We have 10 sheets that contain gallium and want the one whose ionisation energy is 5.029 eV, within 0.100 eV. Each candidate gets its own LDA calculation in GPAW, one after another. The crystal structures were relaxed beforehand with PBE+D3(BJ), and these calculations start from those structures. From earlier calculations we already know the band gap of each candidate, which is listed here:

```
candidate                            form  band gap (eV)
GaSe                 parallel, Se over Se           1.49
GaAgBr4                          2 layers           1.07
GaS                              4 layers           1.59
GaInSeS     turned 180°, Se over a hollow           0.92
AlGaIn2Se6                   single layer           1.04
GaTe        turned 180°, Te over a hollow           0.77
AlGaCl6                          2 layers           3.61
LiGaCl4                          3 layers           3.00
Li3AlGa2S6                       3 layers           1.92
Ga5InTe6                     single layer           1.37
```

Among earlier results for sheets that contain gallium, those with a larger band gap mostly have a higher ionisation energy, so that is what guides the choice here. The first calculation is for Li3AlGa2S6, and the result is 6.787 eV. We're above the target, so we pick GaTe, whose band gap of 0.77 eV is smaller. That gives 5.049 eV. So this is the crystal we were looking for.